The aim is to find, among 9 films with (010) faces, one with an ionisation energy of 3.65 eV, within 0.10 eV. Candidates are calculated one after another with HSE06@PBE in GPAW. The structures were relaxed with a different method, PBEsol, before these calculations. The band gap of each candidate is known from earlier calculations:

```
candidate       crystal structure                              film  band gap (eV)
Ga2S3(010)                     Cc                            12.8 Å           2.76
AlGaInAs3(010)               Imm2                             8.2 Å           1.62
Al3Ga2P4N(010)                 Cm                             5.6 Å           1.48
Na2CdCl4(010)                Pbam                            11.8 Å           5.23
BaGa2As2(010)              P2_1/c                             4.9 Å           0.97
AlHO2(010)                   Pnma                             7.1 Å           5.69
Si3GeH(010)                     –  13 Å, H-capped, H at the surface           1.15
ZrGeO4(010)                  Cmmm                            10.0 Å           2.55
Ba2LaTaO6(010)               C2/m                             9.1 Å           3.59
```

Among films with (010) faces, a larger band gap mostly goes with a higher ionisation energy, according to earlier results. The search uses this as a guide.

1. The first candidate is Ga2S3(010). Its ionisation energy comes out as 6.61 eV.
2. The value lies above the target, so the next candidate needs a smaller band gap. BaGa2As2(010), with 0.97 eV, gives 3.70 eV.

This crystal meets the target, which ends the search after two runs.